At what biaxial strain in the (001) plane does the band gap of Ba2SnO4 (I4/mmm) come to 3.60 eV, within 0.01 eV? To answer this, we ran calculations with r2SCAN in the unnamed plane-wave code at a sequence of settings. The calculations could only be carried out at -1.6, -0.8, 0, +0.8 and +1.6 %, so the answer has to be read from these settings.

We began at 0 % and obtained 3.45 eV.

That was lower than wanted, but one run could not show which way to go, so we probed at −0.8 % as well and found 3.52 eV.

A linear estimate from the latest two points places the target at roughly −1.71 %, and the run at the nearest setting, −1.6 %, returned 3.60 eV.

That is close enough to the target of 3.60 eV, and no further runs were needed.